This search asks at which pressure the volume per atom of Mg3H4Se5 (P-3m1) reaches 18.040 Å³, within 0.100 Å³. PBE+D3(BJ) calculations in VASP answer it. For this question, the data set offers runs at 0, 2, 4 and 6 GPa and nowhere else.

At 2 GPa, the first calculation yields 16.921 Å³.

Because the value is too low and pressure lowers the volume per atom, the search chooses 0 GPa next. That run returns 18.023 Å³.

The target, 18.040 Å³, is reached within the tolerance, and the search stops.